The question is which of 11 films that contain oxygen has a net spin moment per atom within 0.02 μB of 0.32 μB. Calculations with PBE in CP2K are made for one candidate after another.

The candidates are listed below together with their density of states near the Fermi level. Each value is taken from earlier calculations.

```
candidate	crystal structure	film	DOS within 0.2 eV of the Fermi level (states/eV per atom)
MgNiO2(001)	–	8 Å, Mg at the surface	0.057
VO2(100)	rutile	4.6 Å	0.406
MnO(110)	rock salt	7.9 Å	0.411
TiRuO4(010)	Cmmm	6.7 Å	0.500
Cu3SeO2(101)	–	8 Å, Se at the surface	0.565
V2SeO3(100)	–	9 Å, Se at the surface	0.439
ZnNiO2(001)	–	8 Å, Zn at the surface	0.067
MnZn3O4(10-10)	–	11 Å, Mn at the surface	0.056
Sr2VO4(001)	I4/mmm	6.4 Å	0.409
NbMnO4(100)	I-4m2	5.9 Å	0.141
SrCdFeO4(001)	–	12 Å, Cd at the surface	0.207
```

Earlier results for films that contain oxygen show that those with a higher density of states near the Fermi level mostly have a smaller net spin moment per atom. This guides the choice of candidates. The first candidate is MgNiO2(001). Its net spin moment per atom comes out as 0.49 μB. Since the result lies above the target, a crystal with a higher density of states near the Fermi level is taken next: NbMnO4(100), at 0.141 states/eV per atom, which gives 0.67 μB. The result for NbMnO4(100) runs against the expected trend. Thus the density of states near the Fermi level is not the only factor. Since the result is too high, SrCdFeO4(001) is chosen next for its higher density of states near the Fermi level of 0.207 states/eV per atom. It yields 0.48 μB. Since the result is too high, VO2(100) is chosen next for its higher density of states near the Fermi level of 0.406 states/eV per atom. It yields 0.33 μB. This value is within the tolerance. The search thus ends after four runs with this crystal.